## MgTiB2O6 (R-3) and the biaxial strain in the (11-20) plane needed for a target strain normal to the plane

To find where the strain normal to the plane of MgTiB2O6 (R-3) comes to 0.88 %, within 0.09 %, we vary the biaxial strain in the (11-20) plane and calculate each setting with SevenNet-0 in SevenNet. We can compute the crystal only at -1.6, -0.8, +0.8 and +1.6 %.

At +0.8 %, the calculation returns −0.42 %. The current value is too low. It is known that a crystal that is stretched in a plane usually gets thinner across it, so the search shifts to −0.8 % and finds 0.44 %.

Fitting a straight line to the last two runs, we expect the target at about −1.62 %. The run at −1.6 %, the nearest setting, returns 0.89 %. That meets the target of 0.88 % within the tolerance, so no further runs are needed.

The table that follows brings the runs together in the order in which we performed them.

\begin{tabular}{lr}
\hline
strain (\%) & normal strain (\%) \\
\hline
0.8 & -0.42 \\
-0.8 & 0.44 \\
-1.6 & 0.89 \\
\hline
\end{tabular}